## Finding the strain along [0001] under uniaxial stress that gives Sc3InN4 (R-3m) a chosen band gap

For Sc3InN4 (R-3m), the question is which strain along [0001] under uniaxial stress brings the band gap to 0.55 eV, within 0.01 eV. Runs with WC in SIESTA settle it. The geometry of each crystal comes from an earlier relaxation with PBEsol, which is a different method from the one used here. Only a discrete set of settings can be examined here, namely 0, +0.8, +1.6 and +2.4 %.

The search starts at 0 %, where the calculation gives 0.59 eV.
A value that is too high at the very edge of the range leaves only one side to search. Of the settings on that side, +1.6 % comes next. It gives 0.52 eV.
The last two runs, joined by a straight line, point to roughly +0.91 %. At +0.8 %, the nearest available setting, the result is 0.56 eV.
This is close enough to the target, and no further run is needed.

It is useful to see the whole sequence at once, and the table below gives each run in the order in which it was made.

```
strain (%)	band gap (eV)
0	0.59
1.6	0.52
0.8	0.56
```